The pressure is sought at which SiSn2C (R3m) has a density of 6.050 g/cm³ within 0.030 g/cm³. Each run is an r2SCAN+rVV10 calculation in VASP. Runs can be performed at 0, 2, 4 and 6 GPa and at no other setting.

First run: 0 GPa, with 5.798 g/cm³. The current value is too low. It is known that pressure raises the density, so the search moves to 4 GPa and obtains 6.102 g/cm³. The target lies between the results at 0 GPa and 4 GPa, so the next run is at 2 GPa, between them. It gives 5.959 g/cm³. No setting meets the tolerance. The target 6.050 g/cm³ lies between the results for 2 GPa and 4 GPa, but neither is close enough. The nearest is 4 GPa, with 6.102 g/cm³. Linear interpolation reaches the target at about 3.3 GPa.

All runs described above, in order of execution:

<table>
<tr><th>pressure (GPa)</th><th>density (g/cm³)</th></tr>
<tr><td>0</td><td>5.798</td></tr>
<tr><td>4</td><td>6.102</td></tr>
<tr><td>2</td><td>5.959</td></tr>
</table>